Calculations with r2SCAN in the unnamed plane-wave code were run to find the share of Pt replaced by Cu that brings the mean nearest-neighbour distance of Cd2Pt (antifluorite) to 2.713 Å, within 0.003 Å. Calculations can only be run at 0, 25, 50, 75 and 100 %.

At 100 %, the first run gives 2.690 Å. Because the opening run already used the outermost setting and came out too low, the search could move in one direction only. The next run used 50 %, with the result 2.715 Å. With 2.715 Å at 50 %, the target of 2.713 Å is met after two runs.